At which pressure does the density of LaP (rock salt) come to 5.41 g/cm³, within 0.02 g/cm³? We find out with PBEsol in the unnamed plane-wave code. We restrict the search to the settings we can compute, which are 0, 2, 4 and 8 GPa.

At 0 GPa the calculation gives 5.28 g/cm³. Here pressure raises the density. Our result is too low, so 4 GPa is the sensible next step. It yields 5.53 g/cm³. We draw a straight line through the last two results. It hits the target near 2.1 GPa. We run at 2 GPa, the closest setting, and get 5.41 g/cm³. This lies within the tolerance of the target, so the search ends.

Here are all the runs in order.

```
pressure (GPa),density (g/cm³)
0,5.28
4,5.53
2,5.41
```